Which of these 10 crystals of four elements has an electronic permittivity of 4.354, within 0.050? We calculate the electronic permittivity one candidate at a time with r2SCAN+D3(BJ)-ATM in the unnamed plane-wave code. We already have the band gap for all candidates from earlier calculations. Here they are.

```
candidate  structure  band gap (eV)
Zn2SiSnO6         R3          2.909
K2TaNbO6       Fm-3m          2.256
BaSrZr2O6      I-42m          4.078
KNaNb2O6         R3m          2.733
Ba2ScTaO6      Fm-3m          3.643
YV2GaO8          I-4          2.266
Sr2HfSiO6      Fm-3m          4.928
ZrTi3N4O2       Amm2          1.061
Sr2NbInO6      Fm-3m          4.189
AlGaCu2O4       R-3m          1.728
```

We can use what is known for crystals of four elements. In earlier results, those with a larger band gap mostly had a lower electronic permittivity, so that is how we pick.

For Sr2NbInO6, the first candidate, the electronic permittivity is 4.237. Too low, which points to a smaller band gap. BaSrZr2O6, at 4.078 eV, gives 4.373. The search ends with BaSrZr2O6 at 4.373, after two runs.